## Tuning the minimum optical phonon frequency of SnS2 (CdI2 type) by shear strain between [11-20] and [1-100]

Target: a minimum optical phonon frequency of 187.14 cm⁻¹ ± 0.60 cm⁻¹ for SnS2 (CdI2 type). Parameter varied: shear strain between [11-20] and [1-100]. Method: PBE+D3(BJ), VASP 6.6.1. Only the settings 0, +1.5, +3 and +4.5 % are available for the calculations.

The first run is made at 0 % and gives 199.59 cm⁻¹.

The first run used an end setting of the range and its result was too high, so only settings on one side remain. The next is +1.5 %, which gives 195.69 cm⁻¹.

The last two runs, joined by a straight line, place the target at about +4.8 %. At +4.5 %, the nearest setting available, the result is 187.23 cm⁻¹.

This meets the target of 187.14 cm⁻¹ within the tolerance, and the search stops here.